Which biaxial strain in the (001) plane gives CoSn2 (I4/mcm) a minimum optical phonon frequency of 88.4 cm⁻¹, to within 0.5 cm⁻¹? We find out by calculating with PET-OMat-S in UPET. We can only run calculations at -1.5, 0, +1.5 and +3 %, so those are the settings we have to work with.

Running first at 0 %, we get 96.1 cm⁻¹. That lands above the target. To see which way to go, we run a second time at -1.5 % and get 98.5 cm⁻¹. That moves the value the wrong way, so we try +1.5 % on the opposite side and get 93.8 cm⁻¹. That step goes the right way but not far enough, so we push on to +3 %, which gives 88.2 cm⁻¹. This one lands close enough to 88.4 cm⁻¹, inside the tolerance, and the search ends.